Which of 14 crystals of space group I-4m2 has a volume per atom of 11.6 Å³, within 0.6 Å³? To answer this, the volume per atom is calculated for one candidate at a time with PBEsol in VASP. The search is guided by the mean atomic mass, known for all candidates and given below.

| candidate | mean atomic mass (u) |
|---|---|
| LaGdP2O8 | 40.5 |
| CaLiAgS2 | 43.8 |
| ZrHf2SiO8 | 50.4 |
| YNbSiGeO8 | 34.2 |
| MnFeB2 | 33.1 |
| ZrCoMoSi2 | 60.5 |
| AlIn2N3 | 49.8 |
| SrAuPdGe2 | 107.3 |
| SnBiSbTe4 | 137.1 |
| CaCoNiP2 | 43.9 |
| Cu2AgIr | 106.8 |
| SrMnCoAs2 | 70.3 |
| LuNbS4 | 66.0 |
| Li2MnCoO4 | 24.0 |

Earlier results for crystals of space group I-4m2 show that those with a higher mean atomic mass mostly have a larger volume per atom. This trend, which holds for crystals of space group I-4m2, guides the choice of candidates.

The first candidate is Cu2AgIr, with a volume per atom of 13.5 Å³. Since the result exceeds the target, SrMnCoAs2 is chosen next for its lower mean atomic mass of 70.3 u. Its value is 17.9 Å³. With SrMnCoAs2 the result moves the wrong way, so the mean atomic mass is only a rough guide. The search continues from here. Since the result exceeds the target, LaGdP2O8 is chosen next for its lower mean atomic mass of 40.5 u. Its value is 12.9 Å³. The last two results, taken on a straight line, point to a mean atomic mass of about 32.8 u. Of those still untried, MnFeB2 (33.1 u) lies closest, and it gives 7.9 Å³. A straight line through the last two results puts the target at a mean atomic mass of about 38.6 u. Of the candidates left, YNbSiGeO8 comes closest (34.2 u), and it gives 11.4 Å³. This is the crystal sought, as its value is close enough to 11.6 Å³.